Search among 12 crystals of space group P-6m2 that contain nitrogen for an elastic constant C12 of 142.3 GPa, within 4.0 GPa. Each elastic constant C12 is calculated separately, with PET-MAD-S 1.6 in UPET.

Each candidate has a known formation energy from earlier work. The values are these:

```json
[
  {"candidate": "W2Mo3N5", "formation energy (eV/atom)": -0.35},
  {"candidate": "Zr2VN3", "formation energy (eV/atom)": -1.37},
  {"candidate": "Zr2W3N5", "formation energy (eV/atom)": -0.85},
  {"candidate": "Ta4NbN5", "formation energy (eV/atom)": -1.35},
  {"candidate": "LiTaNCl", "formation energy (eV/atom)": -1.00},
  {"candidate": "Ga2CuSnN4", "formation energy (eV/atom)": 0.07},
  {"candidate": "HfNb5N6", "formation energy (eV/atom)": -1.44},
  {"candidate": "ZrHfN2", "formation energy (eV/atom)": -1.95},
  {"candidate": "Zr3HfNb4N8", "formation energy (eV/atom)": -1.66},
  {"candidate": "Zr2HfNbN4", "formation energy (eV/atom)": -1.81},
  {"candidate": "WMo3N4", "formation energy (eV/atom)": -0.48},
  {"candidate": "TiNb5N6", "formation energy (eV/atom)": -1.44}
]
```

For crystals of space group P-6m2 that contain nitrogen, a higher formation energy mostly goes with a higher elastic constant C12. We use this to pick the next candidate.

1. TiNb5N6 is calculated first. It gives 153.7 GPa.
2. The last result is too high. So a crystal with a lower formation energy is next: Zr3HfNb4N8, with -1.66 eV/atom. It gives 144.7 GPa.

This crystal matches the target 142.3 GPa. The search stops after two runs.